At which pressure does the volume per atom of GeSn2 (P-3m1) come to 28.21 Å³, within 0.10 Å³? Calculations with PET-OMAD-S in UPET 0.3.1 answer this. Results are available for 0, 1.5, 3 and 4.5 GPa, and nowhere in between.

Starting at 1.5 GPa gives a value of 29.70 Å³. It is known that pressure lowers the volume per atom. With the current value too high, the next setting is 3 GPa, and it gives 28.89 Å³. The last two runs, joined by a straight line, point to about 4.3 GPa. The nearest setting available is 4.5 GPa, and it gives 28.23 Å³. Since this lies within the tolerance of the target, no further runs are needed.